We calculate the maximum zone-centre phonon frequency without LO shift of 8 crystals of space group Pm-3n one after another, with PET-OMat-S in UPET, until one lands within 4 cm⁻¹ of 270 cm⁻¹.

From earlier calculations, the candidates have the following volumes per atom:

<table>
<tr><th>candidate</th><th>volume per atom (Å³)</th></tr>
<tr><td>V3Cu</td><td>13.01</td></tr>
<tr><td>Ta3Si</td><td>16.88</td></tr>
<tr><td>AlW3</td><td>15.66</td></tr>
<tr><td>Ta3Ga</td><td>17.56</td></tr>
<tr><td>V3Si</td><td>12.99</td></tr>
<tr><td>AgMo3</td><td>16.02</td></tr>
<tr><td>OsMo3</td><td>15.50</td></tr>
<tr><td>V3Au</td><td>14.47</td></tr>
</table>

The choice follows a trend seen in earlier results for crystals of space group Pm-3n. Those with a larger volume per atom mostly have a lower maximum zone-centre phonon frequency without LO shift. The first candidate is V3Si, with a maximum zone-centre phonon frequency without LO shift of 337 cm⁻¹. That is too high, so the next candidate has a larger volume per atom: OsMo3, at 15.50 Å³. It gives 273 cm⁻¹. The result matches the target of 270 cm⁻¹ within the tolerance. This is the crystal the search looks for.